Target: a volume per atom of 14.4 Å³ (tolerance 0.2 Å³) for TeO2 (P2_12_12_1), to be reached by adjusting the pressure. Method PBE, code unnamed. No settings other than 0, 2.1, 4.5 and 30 GPa can be run.

Run 1, at 0 GPa: 15.9 Å³. Because pressure lowers the volume per atom, a value that is too high calls for a move toward 4.5 GPa. That run gives 14.3 Å³. That meets the target of 14.4 Å³. Search complete. An interpolation between the runs gives about 4.22 GPa for exactly 14.4 Å³.